The question addressed here is at which biaxial strain in its plane the density of states near the Fermi level of HfVS4 (single layer) reaches 0.457 states/eV per atom, within 0.007 states/eV per atom, and it is answered by PBE calculations in VASP 6.6.1. Calculations are available only at 0, +1, +2 and +4 %, so the answer can be given only in terms of these settings.

The first setting tried is +4 %, which gives 0.593 states/eV per atom. The opening run used a setting at the limit of the range, and its value turned out to be too high. This left only one side of the range open, so the search moved on to +2 %, where the value was 0.515 states/eV per atom. This is closer to the target but still short of it, and the search therefore continues in the same direction at +1 %, which yields 0.484 states/eV per atom. A linear estimate from the two latest runs gives about +0.1 % for the target, and the nearest available setting, 0 %, produces 0.459 states/eV per atom. This lies within the tolerance of the target, and the search therefore ends here.